For MgCd3Te4 (P3m1), we search for the strain along [11-20] under uniaxial stress that yields a minimum direct gap of 0.827 eV, allowing a deviation of 0.005 eV. Each trial is a calculation with PBE in VASP. A run is possible at each of 0, +1, +2 and +3 %, and these are the only settings we can use.

The search opens with a run at +3 %, and the result is 0.816 eV.

With the first setting at the end of the range giving a value that is too low, there is only one direction left in which to look. The search therefore continues with +2 %, which yields 0.843 eV. No available setting reaches the target. The two neighbouring settings +2 % and +3 % bracket 0.827 eV, yet both results miss it by more than the tolerance. Of these, +3 % comes closest with 0.816 eV, and a linear interpolation places the target at about +2.6 %.